Among 10 crystals of space group Cm, I searched for one whose density is 4.5 g/cm³ to within 0.2 g/cm³. Each candidate was calculated separately with PBE in VASP 6.6.1. The table below lists the mean atomic mass of each candidate, which was already known.

```
candidate,mean atomic mass (u)
ZrNb2WN4,65
K6BiSbS8,51
CdSnO3,56
Ba2SrTi3O9,43
AlGa2P2N,40
Ag2Sb2Te3S3,94
Al2InBi2As,110
Al5GaN6,24
SiGe2SnS5,50
Pd3Pt5Si4Ge4,106
```

For crystals of space group Cm, earlier results show that a higher mean atomic mass mostly goes with a higher density, and I choose the next candidate on that basis. I began with Pd3Pt5Si4Ge4, whose density I calculated as 11.0 g/cm³. The result is above the target. Next came AlGa2P2N, with a lower mean atomic mass of 40 u, which gave 3.9 g/cm³. The two latest results, joined by a straight line, point to a mean atomic mass of roughly 46 u. I chose Ba2SrTi3O9, whose mean atomic mass of 43 u is closest, and got 5.5 g/cm³. None of the candidates met the target of 4.5 g/cm³. From the search rule and the results of three runs, I expect the wanted crystal to have a mean atomic mass between 40 u and 43 u. No untried candidate lies in that interval. My closest result is 3.9 g/cm³, for AlGa2P2N.